We searched 12 crystals that contain indium for one with a transverse speed of sound of 5.077 km/s, within 0.100 km/s. Each candidate was calculated in turn with PET-OMAD-S in UPET. For each candidate, the mean nearest-neighbour distance is known from earlier calculations, as shown in the following table.

| candidate | structure | mean nearest-neighbour distance (Å) |
|---|---|---|
| Al2In2Sb3As | Amm2 | 2.6264 |
| In3BSb4 | P-43m | 2.5147 |
| Sc3Al2InN6 | P-1 | 2.1051 |
| InAg6Au | P4/mmm | 2.8776 |
| InAg6Si | P4/mmm | 2.8369 |
| In3AsP2 | Cmc2_1 | 2.5603 |
| GaInS3 | Cm | 2.3957 |
| ScAl2InN4 | R-3m | 2.1208 |
| InAgS2 | I-42d | 2.4870 |
| GaIn5Sb6 | P3m1 | 2.7768 |
| In4SbAs3 | I-42m | 2.6614 |
| AlGaInAs3 | Cm | 2.4810 |

The choice of candidates followed a trend from earlier results for crystals that contain indium. In these, the transverse speed of sound mostly falls as the mean nearest-neighbour distance rises.

For InAg6Au, the first candidate, the transverse speed of sound is 1.741 km/s. The result falls short of the target. ScAl2InN4, with its smaller mean nearest-neighbour distance of 2.1208 Å, gives 5.023 km/s. The result lies within the tolerance. This crystal is the one sought for a target of 5.077 km/s, found after two runs.